The band gap of SiS2 (I-42d) is to reach 2.454 eV, within 0.006 eV, by choice of the thickness of a film with (110) faces. Runs use PBE in GPAW. Runs are possible only at the following settings: 6, 8, 10 and 12 Å.

First run at 6 Å: 2.262 eV. Because the first run, at the end of the range, already came out too low, the search moves to the remaining side and continues with 8 Å: 2.348 eV. Not far enough yet. A run further on, at 10 Å, yields 2.443 eV. The change was in the right direction but insufficient, so 12 Å is next: 2.458 eV. This meets the target within the tolerance. The search ends after four runs.